The question is which of 10 crystals of three elements has a band gap of 1.411 eV, within 0.080 eV. The band gap is calculated for one candidate at a time with PBEsol+D3(BJ) in SIESTA. The mean atomic mass is already known for each candidate and is listed in the following table.

<table>
<tr><th>candidate</th><th>mean atomic mass (u)</th></tr>
<tr><td>Al2GaP3 (Imm2)</td><td>36</td></tr>
<tr><td>MgZn3O4 (P-43m)</td><td>36</td></tr>
<tr><td>SnSiO4 (Cmmm)</td><td>35</td></tr>
<tr><td>CaMgS2 (P4/mmm)</td><td>32</td></tr>
<tr><td>HgCdTe2 (P3m1)</td><td>142</td></tr>
<tr><td>Ca4TeSe3 (Pm-3m)</td><td>66</td></tr>
<tr><td>KCd4P3 (R-3m)</td><td>73</td></tr>
<tr><td>NaTlO2 (R-3m)</td><td>65</td></tr>
<tr><td>CdCO3 (R-3c)</td><td>34</td></tr>
<tr><td>ZnCdSe2 (R3m)</td><td>84</td></tr>
</table>

Earlier results for crystals of three elements show that those with a higher mean atomic mass mostly have a smaller band gap. This guides the choice of candidates.

The first crystal taken up is ZnCdSe2, and its band gap is found to be 0.848 eV. To bring the result up, a candidate with a lower mean atomic mass is needed. The next calculation is for NaTlO2, with a mean atomic mass of 65 u, and gives 0.682 eV. The result for NaTlO2 moved away from the target, contrary to the rule of thumb, which shows that the mean atomic mass is not the only factor. The search continues. Since the value falls short of the target, the next candidate should have a lower mean atomic mass. The calculation for MgZn3O4, whose mean atomic mass is 36 u, gives 1.408 eV. With this result inside the tolerance, the search identifies this crystal as the one sought.